Which of these 13 crystals with the cubic perovskite structure reaches a maximum zone-centre phonon frequency without LO shift of 302.0 cm⁻¹, to within 10.0 cm⁻¹? To find out, we run LDA calculations in VASP 6.6.1, one crystal after another.

Here is the bulk modulus for each candidate, as found in earlier calculations.

| candidate | bulk modulus (GPa) |
|---|---|
| YAlO3 | 231.32 |
| BaSnO3 | 165.51 |
| SrGeS3 | 73.23 |
| BaZrO3 | 174.70 |
| PbZrO3 | 181.67 |
| TiGeO3 | 210.88 |
| SiPbO3 | 236.50 |
| TiSnO3 | 204.99 |
| NaTaO3 | 219.62 |
| NaMoS3 | 97.40 |
| KZnF3 | 96.70 |
| PbTiO3 | 205.00 |
| SrTiO3 | 200.58 |

Earlier results for crystals with the cubic perovskite structure show that those with a higher bulk modulus mostly have a higher maximum zone-centre phonon frequency without LO shift. This guides which candidate to try next.

The first candidate is BaSnO3, and its maximum zone-centre phonon frequency without LO shift comes out at 633.5 cm⁻¹.

We need to come down, so we try SrGeS3, whose bulk modulus of 73.23 GPa is lower. The calculation gives 302.6 cm⁻¹.

The calculation for SrGeS3 gives 302.6 cm⁻¹, so the target is met. In all, two runs were needed.